Calculations with PBEsol in Quantum ESPRESSO 7.5 are used to locate the pressure at which the isotopically pure lattice thermal conductivity at 300 K of B2SbAs (P-4m2) reaches 400 W/(m K) to within 2 W/(m K). Runs are limited to 0, 4, 8 and 12 GPa, and no intermediate settings are available.

The initial calculation at 0 GPa yields 379 W/(m K). A value that is too low at the outermost setting leaves only one direction for the search. The next run therefore used 8 GPa, and the value obtained was 411 W/(m K). From the last two runs, a linear estimate puts the target at roughly 5.2 GPa. The run at 4 GPa, the nearest available setting, gives 399 W/(m K). With this, the target of 400 W/(m K) is met within the tolerance, and the search stops here.

The following table collects all of these runs in the sequence in which they were performed.

```
pressure (GPa),"lattice thermal conductivity at 300 K, single isotopes (W/(m K))"
0,379
8,411
4,399
```